**Dependence of the lattice parameter a of ZnCdTe2 (P3m1) on share of Te replaced by As**

The aim is to find the share of Te replaced by As at which the lattice parameter a of ZnCdTe2 (P3m1) reaches 4.5096 Å, within 0.0030 Å. This is determined by calculations with SevenNet-l3i5 in SevenNet. The setting can take only the values 0, 5.56, 12.5 and 25 %, and no others are available for calculation.

The search begins at 25 %, where the result is 4.4614 Å. The value from the first run was too low, and that run already used an extreme setting. So the search can only go one way. 12.5 % comes next and gives 4.4964 Å.

Drawing a straight line through the two latest results gives about 7.8 % for the target. The run is made at 5.56 %, the nearest available setting, and yields 4.5102 Å. This result lies within the tolerance, and the search ended.